# Search among crystals of space group Cm that contain arsenic for a target minimum direct gap

This section describes a search among 13 crystals of space group Cm that contain arsenic for a minimum direct gap of 1.2 eV, with a tolerance of 0.1 eV. Calculations are performed with HSE06@PBE in GPAW 26.7.0, one candidate at a time. The geometries are those obtained from an earlier relaxation with r2SCAN.

For all candidates, the mean atomic mass is available in advance, as listed below.

```
candidate     mean atomic mass (u)
Al5GaAs6                      54.5
Al2Ga3InAs6                   69.0
AlIn3As4                      83.9
Ga6As5P                       68.7
AlIn3AsP3                     67.4
Al3In2As4P                    64.1
Al3Ga3Sb4As2                  77.2
AlInBAs3                      62.9
GaIn3As2P2                    78.2
AlIn4As4P                     81.7
GaAl3As4                      56.3
Al2AsP                        40.0
B6AsN5                        17.5
```

Candidates are selected using a trend found in earlier results for crystals of space group Cm that contain arsenic: those with a higher mean atomic mass mostly have a smaller minimum direct gap.

1. The calculation of Al2AsP is carried out first and gives 2.6 eV.
2. This result is above the target, so a crystal with a higher mean atomic mass is taken next: AlIn3As4, whose mean atomic mass is 83.9 u. It gives 0.8 eV.
3. A linear estimate from the last two results places the target near a mean atomic mass of 74.1 u. The closest remaining candidate is Al3Ga3Sb4As2, at 77.2 u, which yields 1.0 eV.
4. From the last two results, a linear estimate points to a mean atomic mass of roughly 70.5 u. Among those left, Al2Ga3InAs6 is closest with 69.0 u. It returns 1.2 eV.

The search ends here, since this crystal reaches the target of 1.2 eV within the tolerance after four runs.